Task: among 12 crystals of space group Amm2 that contain germanium, find one with a density of 12.5 g/cm³ to within 0.3 g/cm³. Candidates are calculated one after another with PBEsol in SIESTA. Here is the mean atomic mass for every candidate, known before the search:

```
candidate      mean atomic mass (u)
Mg4SiGe3                      42.90
ZnCdCu4Ge2Se8                 75.56
SiGe6Pb                       83.88
TiNbGe2                       71.51
AgAu2Ge                      143.61
Ta3CoPd2Ge3                  114.72
ZrTiGe2                       71.09
ScNbGe2O6                     37.91
Ti3CoPd2Ge3                   70.36
Zr3CoPd2Ge3                   84.81
HfTiGe2                       92.90
W2Si3Ge                       87.43
```

The choice is guided by earlier results for crystals of space group Amm2 that contain germanium, where a higher mean atomic mass mostly came with a higher density.

1. The first run is Zr3CoPd2Ge3, giving 8.6 g/cm³.
2. That falls short. Trying a higher mean atomic mass with Ta3CoPd2Ge3 (114.72 u) gives 12.7 g/cm³.

That matches 12.5 g/cm³ within the tolerance, so this is our crystal.